For HfTiC2 (Pmmn), the task is to tune the biaxial strain in the (010) plane until the volume per atom is 11.88 Å³, within 0.02 Å³. Each setting is calculated with PBE in GPAW. The calculations can be done at 0, +0.75, +1.5 and +2.25 % and at no other settings.

The first run, at +0.75 %, gives 11.61 Å³. Our current value was too low. Physics helps here: stretching a crystal usually gives it more volume. That fixes the side of the next setting, +2.25 %, and the run there gave 11.88 Å³. This lies close enough to the target value of 11.88 Å³, so no further runs are needed.